## The biaxial strain in the (0001) plane at which Si5SnC6 (P3m1) reaches a target volume per atom

We want to find the biaxial strain in the (0001) plane at which the volume per atom of Si5SnC6 (P3m1) reaches 11.21 Å³, within 0.05 Å³. To answer this, we run calculations with PBE in VASP. The calculations are possible at -2.4, -1.2, 0, +1.2 and +2.4 % and at no other setting.

The first run, at -2.4 %, gives 10.94 Å³.

The current value is too low, and stretching a crystal usually gives it more volume. The next setting is therefore 0 %. It returns 11.42 Å³.

The last two runs suggest, by a straight line, that the target lies at about -1.0 %. We therefore run at -1.2 %, the closest available choice, and get 11.18 Å³.

This meets the target of 11.21 Å³ within the tolerance, and the search finishes after three runs.